The pressure is sought at which the band gap of NaN3 (R-3m) comes to 5.72 eV, to within 0.02 eV. Runs use PBE0@PBE with GPAW. Before these calculations, all structures had been relaxed with r2SCAN. The answer is limited to the computed settings, which are 0, 2.5, 5, 7.5 and 10 GPa.

The search begins at 0 GPa with a result of 6.07 eV. A value above the target at the end of the range leaves only one direction open. The run with 5 GPa comes next and gives 5.84 eV. The last two results, joined by a straight line, point to about 7.6 GPa. At 7.5 GPa, the nearest setting, the result is 5.73 eV. This value is close enough to 5.72 eV, so no further runs are needed. Total: three runs.